# Selection of films that contain zinc by band gap

The question was which of 11 films that contain zinc had a band gap of 4.20 eV, within 0.07 eV. It was answered by HSE06 calculations in VASP, one candidate after another. Earlier calculations had already given the mean nearest-neighbour distance for every candidate, as shown in the following table.

```
candidate	crystal structure	film	mean nearest-neighbour distance (Å)
MgZnSe2(110)	I-42d	8.2 Å	2.444
CdZnS2(110)	I-42d	7.9 Å	2.345
MgZn3Cd2S6(10-10)	P31m	5.9 Å	2.332
ZnHgS2(11-20)	R3m	4.0 Å	2.320
SrZn2P2(11-20)	P-3m1	8.1 Å	2.519
KZnP(11-20)	P6_3/mmc	6.1 Å	2.568
ZnInAgTe3(010)	Cm	4.5 Å	2.643
ZnAlAsSe(11-20)	R3m	8.0 Å	2.410
SrZnAsF(100)	P4/nmm	6.1 Å	2.425
Ta2ZnO6(001)	P4_2/mnm	13.7 Å	1.913
ZnAlSbTe(11-20)	R3m	4.3 Å	2.603
```

Among films that contain zinc, a larger mean nearest-neighbour distance mostly went with a smaller band gap in earlier results, and the search made use of this.

The first calculation, for ZnAlAsSe(11-20), gave a band gap of 2.66 eV. The value fell short of the target, so the search moved to a smaller mean nearest-neighbour distance, taking Ta2ZnO6(001) (1.913 Å). It gave 4.17 eV. The search ended here, since this crystal was the one being looked for.